This section looks for the share of Si replaced by B that gives Si7GeSn2 (Cm) a distance to the site's neighbours of 2.4424 Å, allowing a tolerance of 0.0200 Å. The calculations were carried out with PET-OMAD-S in UPET. It should be said that runs could only be carried out at 0, 3.57, 7.14 and 14.29 %, and no intermediate settings were considered.

I started at 14.29 %, which gives 2.1496 Å. The first run used the setting at one end of the available range, and the value it gave was too low. This meant that only the settings on one side of it were left to try, so the next run used 7.14 %, which gave 2.1544 Å. The last step went the right way but not far enough, so the next run was further on, at 3.57 %. It gives 2.1587 Å. The value moved towards the target without reaching it, so 0 % was tried next and gives 2.4556 Å. This lies close enough to the target of 2.4424 Å, and the search was therefore stopped after four runs.